At what biaxial strain in the (001) plane does the volume per atom of NbBi (I4_1md) come to 22.796 Å³, within 0.030 Å³? I answered this with PET-MAD-S 1.6 calculations in UPET. The calculations were limited to the settings -1.6, -0.8, 0, +0.8 and +1.6 %. Any answer therefore refers to one of these values rather than to a point in between.

The search began with a run at +0.8 %, giving 23.249 Å³.

It is known that stretching a crystal usually gives it more volume. As the result up to this point was too high, this pointed towards -0.8 %, which gave 22.874 Å³.

The last step went the right way but not far enough, so the next run was further on, at -1.6 %. It gives 22.716 Å³.

Although 22.796 Å³ falls between the results for the adjacent settings -1.6 % and -0.8 %, neither result is within the tolerance, so no suitable setting was found. The best available is -0.8 %, which gives 22.874 Å³. A linear estimate between the two places the target at about -1.19 %.

The following table brings together all of the runs, listed in the order they were completed.

```
strain (%)  volume per atom (Å³)
0.8                       23.249
-0.8                      22.874
-1.6                      22.716
```